**Pressure as a control parameter for the lattice parameter a of Mg3Zn2CdO6 (P3m1)**

The lattice parameter a of Mg3Zn2CdO6 (P3m1) was calculated with UPET at the PET-OMat-S+D3(BJ) level for several values of the pressure, until a value of 3.054 Å was reached within 0.002 Å. The available settings are restricted to 0, 2.5, 5 and 7.5 GPa.

A first run at 2.5 GPa gave 3.040 Å.
The value obtained so far was too low. Since pressure usually shortens the lattice parameters, the search moved to 0 GPa, which gave 3.055 Å.
Agreement within the tolerance was thereby reached after two runs, and the search was ended.
Interpolation between the runs places a value of exactly 3.054 Å at about 0.17 GPa.